Screening tantalum vacancies in crystals that contain tungsten by defect formation energy

We ask which of 9 tantalum vacancies in crystals that contain tungsten has a defect formation energy of 2.448 eV, within 0.100 eV. We compute the defect formation energy for one candidate at a time with PET-MAD-S 1.6 in UPET.

Previous calculations provide the outward shift of the neighbours for all candidates. The table below collects them.

```
candidate  crystal structure                                                     defect  mean outward shift of neighbours (Å)
TaW2N3                 P-6m2                               Ta vacancy, cell of 23 atoms                                  0.07
TaAl6W                P4/mmm                               Ta vacancy, cell of 31 atoms                                 -0.03
Ta2W2MoN5               P3m1                 Ta vacancy (site 1 of 2), cell of 39 atoms                                  0.06
Ta2WMoP4                Amm2                 Ta vacancy (site 1 of 2), cell of 23 atoms                                 -0.05
Ta3WN4                 P-6m2                 Ta vacancy (site 1 of 2), cell of 31 atoms                                  0.08
Ta8W                  I4/mmm                 Ta vacancy (8-fold site), cell of 26 atoms                                 -0.11
Ta3WMo2                 Amm2  Ta vacancy (next to 2 Mo, 4 Ta and 2 W), cell of 35 atoms                                 -0.06
TaWN2                  P-6m2                               Ta vacancy, cell of 35 atoms                                  0.07
TaW2Mo2N5              P-6m2                               Ta vacancy, cell of 39 atoms                                  0.08
```

Among tantalum vacancies in crystals that contain tungsten, those with a larger outward shift of the neighbours mostly have a lower defect formation energy, according to earlier results. The search uses this trend. Our first candidate, the Ta vacancy in TaW2Mo2N5, yields 0.784 eV. The result is too low. We therefore pick a crystal with a smaller outward shift of the neighbours: the Ta vacancy in TaAl6W, at -0.03 Å. It gives 2.462 eV. This lies within the tolerance, so this crystal is the one looked for.